Target: a mean nearest-neighbour distance of 2.629 Å for Ge3PbSe4 (Pm), within 0.001 Å. Setting varied: biaxial strain in the (001) plane. Method: rev-vdW-DF2 in VASP 6.6.1. For this question, the choice is limited to -1.5, 0, +1.5 and +3 %, since those are the only settings at which runs are possible.

At 0 %, the result is 2.621 Å. The current value is too low, and stretching a crystal usually moves its atoms apart. This points to +3 % as the next setting. The run gives 2.629 Å. This is acceptably close to the target of 2.629 Å, so the search is complete.